I search 12 crystals of space group Imma for a density of 6.969 g/cm³, within 0.200 g/cm³, calculating each candidate in turn with MACE-MPA-0 in MACE 0.3.16.

The mean atomic mass of all candidates is known beforehand. It is given in the following table.

```
candidate   mean atomic mass (u)
MgAl2O4                       20
GaFe2O4                       35
NbCoCu                        72
MgZnGeO4                      32
TiSnS4                        49
LiGaO2                        27
MoSnSe4                       88
ZrSnS4                        56
Na2BiSbSe4                    87
RuW                          142
TiCrAgS4                      48
HfSnS4                        71
```

Among crystals of space group Imma, a higher mean atomic mass has mostly gone with a higher density in earlier results, and this guides my choice.

For TiSnS4, the first candidate, the density comes out as 3.679 g/cm³.

That is too low, so I take a crystal with a higher mean atomic mass next: Na2BiSbSe4, whose mean atomic mass is 87 u. It gives 5.326 g/cm³.

The result is below the target. Next is MoSnSe4, with a higher mean atomic mass of 88 u, which gives 5.651 g/cm³.

Below the target. A crystal with a higher mean atomic mass comes next, RuW with 142 u, giving 15.767 g/cm³.

No untried candidate has a mean atomic mass in the window from 88 u to 142 u, which is where the results and the search rule point. I therefore end the search after four runs. The nearest value came from MoSnSe4: 5.651 g/cm³.